To find a crystal among 13 crystals that contain yttrium with a Young's modulus of 107.4 GPa, within 10.0 GPa, the candidates were calculated one by one with PBEsol, using Quantum ESPRESSO 7.5. Before the search, the volume per atom of every candidate was available from earlier work, and these values were tabulated as follows.

```
candidate          volume per atom (Å³)
YGaN2 (R-3m)                       11.8
YPb3 (Cu3Au type)                  27.7
Na2YS2F (Cmmm)                     21.4
CaYSbS (P4/mmm)                    26.0
LaYRu4Si4 (Cmmm)                   16.8
YSc2InN4 (P4mm)                    12.4
YInAg2 (Heusler)                   20.3
YAl3N4 (Cmmm)                       9.9
YPb3S4 (Pm-3m)                     24.5
YRh (CsCl type)                    19.4
YScS2 (P4/mmm)                     18.8
YAu2 (I4/mmm)                      20.1
YVS4 (I4_1/amd)                    23.3
```

For crystals that contain yttrium, a larger volume per atom had mostly coincided with a lower Young's modulus in earlier results, so candidates were selected with this in mind.

First, YVS4 was calculated, with a result of 54.5 GPa.

The result was too low. A candidate with a smaller volume per atom was therefore chosen, YInAg2 at 20.3 Å³, and it gave 77.5 GPa.

A straight line through the last two results placed the target at a volume per atom of about 16.4 Å³. Of the remaining candidates, LaYRu4Si4 came nearest, with 16.8 Å³, and gave 206.3 GPa.

A straight line through the last two results gave about 19.5 Å³ for the volume per atom at the target. The candidate left closest to this was YRh, at 19.4 Å³, and it gave 101.7 GPa.

It was thus the crystal the search had aimed at, and no further candidates were examined.